How to search crystals that contain sodium for a target band gap

Among 14 crystals that contain sodium, we look for one whose band gap comes to 2.22 eV, allowing 0.09 eV either way. We calculate the band gap with r2SCAN+D4 in VASP 6.6.1, one crystal at a time. Before these calculations, the crystal structures had been relaxed with PBE.

The table below lists the mean atomic mass of each candidate, which is already known:

| candidate | mean atomic mass (u) |
|---|---|
| NaSb (P6_3/mmc) | 72 |
| Na2Li2Se3O (P3m1) | 39 |
| NaAg2 (cubic Laves) | 80 |
| NaSb (zinc blende) | 72 |
| NaH2N (Fddd) | 10 |
| NaLi2Ga3Se3S3 (P31m) | 48 |
| Na2Li2TeSe3 (P3m1) | 53 |
| NaGaSeS (P3m1) | 51 |
| Na2LiGa3Se3S3 (P31m) | 50 |
| K2NaAu3Sb2 (R-3m) | 117 |
| Na2Li2Se3S (P3m1) | 41 |
| NaSb (P2_1/c) | 72 |
| NaSb (NiAs type) | 72 |
| Cs3Na2Cl5 (P4/mmm) | 62 |

Among crystals that contain sodium, a higher mean atomic mass mostly goes together with a smaller band gap, as earlier results show. This gives us a useful hint for choosing the next candidate.

1. First we take Na2Li2Se3O, for which the band gap is 0.45 eV.
2. Too low, so next comes NaH2N with a lower mean atomic mass of 10 u, giving 2.28 eV.

This lies close enough to 2.22 eV, so the search ends with this crystal after two runs.